**Selecting from crystals of space group R3m by volume per atom**

Which of 8 crystals of space group R3m has a volume per atom of 17.396 Å³? A deviation of up to 0.600 Å³ is accepted. The volume per atom is computed with PBEsol in Quantum ESPRESSO, for one crystal after another.

The search uses the known mean atomic mass of each candidate, given below.

```
candidate	mean atomic mass (u)
ZnHgSeS	94
Sc2CdO4	38
Hf4NiPt3Ge4	137
Hg2PI	140
CdSnSeS	86
InBAsP	58
Hg5TeSeS3	131
Sc2Hf3PC4	70
```

In earlier results for crystals of space group R3m, the mean atomic mass and the volume per atom mostly rise together. Candidates with a higher mean atomic mass are therefore expected to have a larger volume per atom. This guides the choice. Candidate one is Hg2PI. It yields 31.253 Å³. The value is too high. InBAsP is calculated next, because its mean atomic mass of 58 u is lower. The result is 19.178 Å³. The linear estimate through the last two points is a mean atomic mass of about 46 u. No remaining candidate matches it exactly. Sc2CdO4 is nearest, at 38 u, and gives 13.142 Å³. Search outcome: no match. The wanted crystal should have a mean atomic mass between 38 u and 58 u, according to the results and the rule that guided the search. The remaining candidates all lie outside this range. Of the crystals computed, InBAsP came closest, with 19.178 Å³.